We sought the crystal among 10 crystals of space group Amm2 that contain sulfur whose formation energy is -0.6642 eV/atom, within 0.0800 eV/atom. The formation energy was calculated for one candidate at a time with PBE in CP2K 2026.2. The following table reports, for each candidate, the mean nearest-neighbour distance obtained in earlier calculations.

| candidate | mean nearest-neighbour distance (Å) |
|---|---|
| ZrZn2Cu4GeS8 | 2.3261 |
| SnPbSO2 | 2.3305 |
| CaTi2PbSO5 | 2.0375 |
| TaNbS5 | 2.3933 |
| TiPbSO2 | 2.1324 |
| ZrHfSO3 | 2.1742 |
| Ca2Ir2S5O | 2.3464 |
| Ga4In4TeSe6S | 2.6368 |
| Cd2SeSO8 | 1.7124 |
| Cd4TeSe2S | 2.6632 |

Among crystals of space group Amm2 that contain sulfur, a larger mean nearest-neighbour distance mostly goes with a higher formation energy, according to earlier results. We use this to guide the search. We started with Cd4TeSe2S, which gave -0.5687 eV/atom. Since the value was above the target, we chose a crystal with a smaller mean nearest-neighbour distance. The choice was Ga4In4TeSe6S, at 2.6368 Å, which gave -0.5013 eV/atom. Contrary to the rule of thumb, Ga4In4TeSe6S moved the result away from the target. Factors other than the mean nearest-neighbour distance must also play a part. Since the value was above the target, we chose a crystal with a smaller mean nearest-neighbour distance. The choice was TaNbS5, at 2.3933 Å, which gave -0.6468 eV/atom. It is therefore the crystal that was looked for. The search required three runs.